### Searching crystals that contain phosphorus for a chosen band gap

Using WC in Quantum ESPRESSO, we will calculate the band gap of 14 crystals that contain phosphorus one by one until we find one at 1.6 eV, allowing a deviation of 0.1 eV.

The mean atomic mass of each candidate is already known, as listed in the table below.

| candidate | structure | mean atomic mass (u) |
|---|---|---|
| CaMg2AsP | P3m1 | 39 |
| ScAlP2 | P3m1 | 33 |
| GaBAsP | Pmm2 | 47 |
| In3Sb2P | I-4m2 | 103 |
| AgPO3 | R3m | 37 |
| LaAlP2 | P3m1 | 57 |
| SnP | I4mm | 75 |
| LuAlP2 | P3m1 | 66 |
| SrMg2AsP | P3m1 | 48 |
| AlGa3SbP3 | P3m1 | 56 |
| GaInP2 | P3m1 | 62 |
| Ba6AsPN2 | Fm-3m | 96 |
| P3N5 | Imm2 | 20 |
| BaMg2AsP | P3m1 | 58 |

Earlier results for crystals that contain phosphorus show that those with a higher mean atomic mass mostly have a smaller band gap. We can use this to guide the choice.

1. We begin with In3Sb2P. Its calculated band gap is 0.0 eV.
2. That falls short, so the next candidate is AlGa3SbP3, with a lower mean atomic mass of 56 u. Its result is 0.0 eV.
3. This is too low, so a crystal with a lower mean atomic mass is taken next: P3N5, with 20 u. It gives 2.5 eV.
4. Using a straight line through the two latest results, the estimate is a mean atomic mass of about 33 u. Of the candidates left, ScAlP2 (33 u) is closest, and its result is 1.6 eV.

This is the crystal we were looking for, so the search is finished.